### Finding the share of Al replaced by B at which AlN (wurtzite) reaches a target lattice parameter a

To find the share of Al replaced by B at which the lattice parameter a of AlN (wurtzite) is 2.822 Å, within 0.030 Å, I ran a series of calculations with PET-OMAD-S in UPET. Runs are possible only at 0, 25, 50, 75 and 100 %, so that is the set of settings to choose from.

I started at 75 % and got 2.698 Å. It was too low, and without a second point I had no idea which way to go, so I ran 50 % as well, giving 2.841 Å. Since this lies within the tolerance, the search was complete after two runs.